**Screening crystals of four elements for a target density**

Our task is to find, among 11 crystals of four elements, a crystal whose density is 7.89 g/cm³, within 0.09 g/cm³. Each candidate is calculated in turn with PBE+rVV10L, using VASP. Each candidate's mean atomic mass is already available. The table below collects these values.

| candidate | structure | mean atomic mass (u) |
|---|---|---|
| YScInN3 | P3m1 | 48.45 |
| TiSnPb2O6 | P4/mmm | 67.70 |
| TaNbMoP3 | P-6 | 77.12 |
| TiNbCN | P4/mmm | 41.70 |
| TaWMoP3 | P-6 | 92.28 |
| Ni3PdSi2Ge2 | Pm | 60.49 |
| YAlInN3 | P3m1 | 45.45 |
| LuSbN2F2 | P-4m2 | 60.46 |
| Hf2GeSnO8 | Cmm2 | 56.36 |
| Ba2Ag2BiAs | P-6m2 | 129.05 |
| TiCoNiRu | F-43m | 66.64 |

Among crystals of four elements, a higher mean atomic mass has mostly gone together with a higher density in earlier results, and this guides our choice.

1. The search opens with TiNbCN. Its density is 6.56 g/cm³.
2. This is too low, so we turn to a crystal with a higher mean atomic mass: TiSnPb2O6, whose mean atomic mass is 67.70 u. It gives 8.60 g/cm³.
3. A linear estimate from the last two results points to a mean atomic mass of about 58.65 u. Of those left, LuSbN2F2 is nearest at 60.46 u. It gives 7.89 g/cm³.

This value is within the tolerance, so this crystal is the one we wanted.